# In2AgSn2 (Fmm2): density controlled by pressure

Target: a density of 8.039 g/cm³ ± 0.030 g/cm³ for In2AgSn2 (Fmm2). Setting varied: pressure. Method: PBEsol, run in VASP 6.6.1. The accessible settings are limited to 0, 1, 2 and 4 GPa.

The first run, at 2 GPa, gives 8.223 g/cm³. So far the value is too high, and pressure raises the density. Hence the next run uses 0 GPa. Result: 7.956 g/cm³. A straight line through the last two runs reaches the target at about 0.6 GPa. The nearest available setting is 1 GPa, which gives 8.094 g/cm³. Neither 0 GPa nor 1 GPa, which are neighbours, gives a result within the tolerance of the target, although 8.039 g/cm³ lies between their results. The best is 1 GPa at 8.094 g/cm³. Interpolating linearly gives about 0.6 GPa for the target.